Matching a target maximum zone-centre phonon frequency without LO shift within crystals that contain antimony

To find a crystal among 13 crystals that contain antimony with a maximum zone-centre phonon frequency without LO shift of 110.44 cm⁻¹ to within 10.00 cm⁻¹, sequential PBEsol calculations were carried out in the unnamed code. Each candidate is listed below together with its known mean atomic mass.

| candidate | structure | mean atomic mass (u) |
|---|---|---|
| LaPtSb | P-6m2 | 152 |
| Al3SbAsP | Imm2 | 51 |
| AlGaSbP | Pm | 62 |
| BSbAsP | R3m | 60 |
| In2BiSb | R3m | 140 |
| AlGa2Sb4As | P-4m2 | 91 |
| GaIn2Sb3 | I-4m2 | 111 |
| GeSb2Te4 | I-4m2 | 118 |
| In4SbAsP2 | R3m | 90 |
| Cs3K2AgSb2 | R-3m | 104 |
| La4BiSbS4 | P4/mmm | 101 |
| AgSbS2 | R3m | 73 |
| Al2In2SbP3 | Amm2 | 62 |

Previous results on crystals that contain antimony showed the mean atomic mass and the maximum zone-centre phonon frequency without LO shift mostly moving in opposite directions, those with a higher mean atomic mass having a lower maximum zone-centre phonon frequency without LO shift. This guided the search.

The search started with AgSbS2 and obtained 324.35 cm⁻¹. The result exceeded the target, so a candidate with a higher mean atomic mass was calculated next. For GeSb2Te4, with 118 u, the result was 110.23 cm⁻¹. The result met the target of 110.44 cm⁻¹ within the tolerance, and this crystal was taken as the one sought.